Goal for Zn8Cu5 (I-43m): find the biaxial strain in the (001) plane that gives an in-plane stress of 1.022 GPa, to within 0.200 GPa. Runs are done in VASP at the PBE level. We can set up runs at -1, -0.5, +0.5 and +1 % and at no other setting.

Starting at -0.5 %, the calculation gives -1.004 GPa. So far the value is too low. Known from physics: more stretching needs more tensile stress. Next run uses +0.5 % and gives 1.014 GPa. Target reached, and the search ends after two runs.